### Maximum zone-centre phonon frequency without LO shift across crystals of space group Fddd: finding a match to the target

The question is which of 12 crystals of space group Fddd has a maximum zone-centre phonon frequency without LO shift of 294 cm⁻¹, within 30 cm⁻¹. The maximum zone-centre phonon frequency without LO shift is calculated for one candidate at a time with PBEsol in the unnamed plane-wave code.

The table below lists the mean nearest-neighbour distance for each candidate, taken from earlier calculations.

```
candidate  mean nearest-neighbour distance (Å)
ThOs2B2                                 2.2354
TiSi2                                   2.5226
In2Ru                                   2.7763
Na2SO4                                  1.7324
ZrSi2                                   2.6427
Ag2SO4                                  1.7202
InOF                                    2.1427
TaSi2                                   2.5373
Al2Ru                                   2.5661
Si2Ge                                   2.5900
WSi2                                    2.5804
NbSi2                                   2.5452
```

Among crystals of space group Fddd, earlier results indicate that a larger mean nearest-neighbour distance usually goes with a lower maximum zone-centre phonon frequency without LO shift. That trend is used to guide the search.

The search begins with Na2SO4, for which the maximum zone-centre phonon frequency without LO shift is 1123 cm⁻¹.

Being too high, this calls for a candidate with a mean nearest-neighbour distance that is larger. ZrSi2, at 2.6427 Å, gives 378 cm⁻¹.

A linear estimate from the last two results points to a mean nearest-neighbour distance of roughly 2.7453 Å. The nearest remaining crystal is In2Ru (2.7763 Å), and its result is 226 cm⁻¹.

Unfortunately this one ends without a hit. Every result so far, read together with the rule that steered the search, points to a mean nearest-neighbour distance between 2.6427 Å and 2.7763 Å, and none of the candidates we haven't tried yet lies in that range. For the record, In2Ru came closest to 294 cm⁻¹ with 226 cm⁻¹.